At which share of Al replaced by As does the lattice parameter c of AlAgO2 (P6_3/mmc) reach 12.1866 Å, within 0.0090 Å? Calculations with PET-OMAD-S+D3(BJ) in UPET are used to answer this question. Calculations are available only at the following settings: 0, 5.56, 12.5 and 25 %.

A first calculation at 12.5 % yields 12.2110 Å. This is too high, and a single run does not show which way to go, so a second run is made at 25 %. It gives 12.4227 Å. The last step went the wrong way, so the next run is at 0 %, on the other side. It gives 12.1389 Å. A linear estimate from the two most recent results points to roughly 4.2 %. The closest setting that can be used is 5.56 %, and it yields 12.1639 Å. This search finds no suitable setting. The results for the neighbouring settings 5.56 % and 12.5 % enclose 12.1866 Å, though neither comes within the tolerance. The nearer result belongs to 5.56 %, at 12.1639 Å, and a linear interpolation between the pair meets the target at about 8.9 %.

The runs described above are gathered here in a single table, arranged in the order of their execution.

```
share replaced (%)    c (Å)
12.5                12.2110
25                  12.4227
0                   12.1389
5.56                12.1639
```